Which biaxial strain in the (0001) plane gives BeO (wurtzite) a band gap of 10.598 eV, within 0.010 eV? We answer this with G0W0@PBEsol calculations in VASP 6.6.1. The structures come from an earlier relaxation with PBEsol. We restrict the search to -1.5, -1, -0.5 and 0 %, since these are the only settings at which a run is possible.

At 0 %, our first run yields 10.390 eV. Our first choice is the setting at one end of the range, and the result is too low. Only one side is left to search. We continue with -0.5 %, which gives 10.509 eV.

The last two runs, joined by a straight line, put the target at about -0.87 %. We take -1 % as the nearest setting and find 10.573 eV. The last step goes the right way but not far enough, so we move on to -1.5 %. It gives 10.638 eV. The target, 10.598 eV, lies between the results for -1.5 % and -1 %, but neither is within the tolerance. The closest is -1 %, with 10.573 eV. A straight line between the two results reaches the target at about -1.19 %.